# Searching among crystals of the CsCl type for a crystal with a chosen maximum zone-centre phonon frequency without LO shift

Calculations at the LDA level in VASP 6.6.1 are used here to find, one by one, which of 11 crystals of the CsCl type has a maximum zone-centre phonon frequency without LO shift of 175.17 cm⁻¹, within 7.00 cm⁻¹. Each candidate's bulk modulus, taken from earlier calculations, appears in the following table.

```
candidate,bulk modulus (GPa)
AlIr,259.7
AlRu,234.0
AlRh,225.2
VCr,256.4
TiRu,248.1
CaHg,49.7
CsCl,25.0
MgTl,44.2
InRh,190.6
MgHg,63.4
ZnCu,151.9
```

Earlier results for crystals of the CsCl type show that those with a higher bulk modulus mostly have a higher maximum zone-centre phonon frequency without LO shift. This guides the choice among the candidates.

The first candidate is AlRu, with a maximum zone-centre phonon frequency without LO shift of 327.13 cm⁻¹. Too high. Next is CaHg, whose bulk modulus of 49.7 GPa is lower, with a result of 141.41 cm⁻¹. From the last two results, a straight line points to a bulk modulus of about 83.2 GPa. Closest to that is MgHg, with 63.4 GPa, which gives 170.49 cm⁻¹. Here the result is within the tolerance around the target 175.17 cm⁻¹, so this is the crystal sought.